Calculations with vdW-DF-cx in SIESTA are carried out on 13 films with (100) faces, one at a time, to find one with an electron affinity of 3.62 eV, within 0.10 eV. The crystal structures used in these calculations had previously been relaxed with PBE.

The table below lists the previously calculated band gap for each of the candidates.

```
candidate        crystal structure             film  band gap (eV)
HfO2(100)                 P4_2/nmc           19.7 Å            3.8
In3AsP2(100)                 I-4m2            4.3 Å            1.7
GeSnO4(100)                   Cmmm            6.5 Å            1.0
ZrTiO4(100)                P-42_1m            7.2 Å            2.5
KMgSb(100)                  P4/nmm           14.5 Å            1.1
In4SeS5(100)                    C2           19.5 Å            0.4
SiGe(100)                     Pmma  9.9 Å, H-capped            1.1
In3SbAsP(100)                 Imm2            8.9 Å            0.6
Mg4ZnS5(100)                  C2/m           15.9 Å            1.3
Al4InSb5(100)                 Imm2            6.7 Å            0.2
Pb5Te4Se(100)                 C2/m           13.2 Å            0.9
BaClF(100)                  P4/nmm            6.6 Å            5.4
AlGa2SbAs2(100)              I-4m2            8.4 Å            0.9
```

In earlier results for films with (100) faces, those with a larger band gap have mostly shown a smaller electron affinity. The search makes use of this relation when selecting candidates.

The search begins with In3AsP2(100). Its electron affinity is calculated to be 3.45 eV. Since the result falls short of the target, the next candidate should have a smaller band gap. Mg4ZnS5(100), at 1.3 eV, is selected and yields 3.57 eV. The value agrees with the target of 3.62 eV within the tolerance, so this crystal is the one being looked for.